### The volume per atom across crystals of space group Imm2: a search for a set value

Which of 13 crystals of space group Imm2 has a volume per atom of 11.75 Å³, within 0.80 Å³, is determined by calculating the volume per atom of one candidate at a time with SevenNet-l3i5 in SevenNet 0.13.0.

The table below gives the known mean atomic mass of every candidate.

```json
[
  {"candidate": "Al4GaSb5", "mean atomic mass (u)": 78.6},
  {"candidate": "TiNbVN3", "mean atomic mass (u)": 39.0},
  {"candidate": "Ca2MgPdPt", "mean atomic mass (u)": 81.2},
  {"candidate": "Si2Sn", "mean atomic mass (u)": 58.3},
  {"candidate": "CoNiIrSi6", "mean atomic mass (u)": 53.2},
  {"candidate": "GaIn2As3", "mean atomic mass (u)": 87.4},
  {"candidate": "Sn2Pb4P2O13", "mean atomic mass (u)": 63.6},
  {"candidate": "CdHg4Te5", "mean atomic mass (u)": 155.3},
  {"candidate": "CdHg4S5", "mean atomic mass (u)": 107.5},
  {"candidate": "AlGa2N3", "mean atomic mass (u)": 34.7},
  {"candidate": "BaCaZr2O6", "mean atomic mass (u)": 45.6},
  {"candidate": "Ba2Si3Ge", "mean atomic mass (u)": 71.9},
  {"candidate": "CdHg4Se5", "mean atomic mass (u)": 131.0}
]
```

Earlier results show that for crystals of space group Imm2 the volume per atom is mostly larger when the mean atomic mass is higher. The choice of candidates follows this trend.

For the first candidate, CdHg4Te5, the volume per atom comes out as 36.84 Å³. Since the value exceeds the target, the search moves to a lower mean atomic mass and takes CoNiIrSi6 (53.2 u). Its result is 13.85 Å³. A straight line through the last two results places the target at a mean atomic mass of about 43.9 u. Of the remaining candidates, BaCaZr2O6 comes closest, at 45.6 u, and gives 14.46 Å³. The result for BaCaZr2O6 moved away from the target, contrary to the rule of thumb, so the mean atomic mass alone does not determine the outcome. The search continues. As the result lies above the target, AlGa2N3 is chosen next for its lower mean atomic mass of 34.7 u. It yields 11.36 Å³. This lies within the tolerance, which identifies this crystal as the one sought.